The question is which of 10 crystals that contain nitrogen has a Young's modulus of 171.03 GPa, within 10.00 GPa. The Young's modulus is calculated one candidate at a time with PW91 in SIESTA.

The volume per atom of each candidate is known from earlier calculations. The values are listed below.

| candidate | structure | volume per atom (Å³) |
|---|---|---|
| NbMoN2 | P-6m2 | 10.528 |
| TiWCN | R3m | 10.251 |
| ScV2BrN2 | P-6m2 | 13.205 |
| WN | NiAs type | 10.292 |
| Sc2AlN3 | P-3m1 | 10.530 |
| Y2InN3 | P-3m1 | 14.251 |
| YAlIn2N4 | Cmmm | 12.502 |
| MgGeN2 | R3m | 12.596 |
| MgZn2N2 | P-3m1 | 11.231 |
| WN | WC type | 10.427 |

Within crystals that contain nitrogen, the volumes per atom and Young's moduli from earlier results mostly move in opposite directions. A larger volume per atom thus points to a lower Young's modulus. This guides which candidate is tried next. The search begins with WN (WC type), which gives a Young's modulus of 425.21 GPa. Too high, so we move to a larger volume per atom. The candidate is ScV2BrN2, at 13.205 Å³. The calculation yields 155.82 GPa. From a linear estimate through the last two points, the target lies at a volume per atom of about 13.048 Å³. MgGeN2, at 12.596 Å³, comes closest and returns 164.57 GPa. The tolerance is met by this crystal. The search took three runs in total.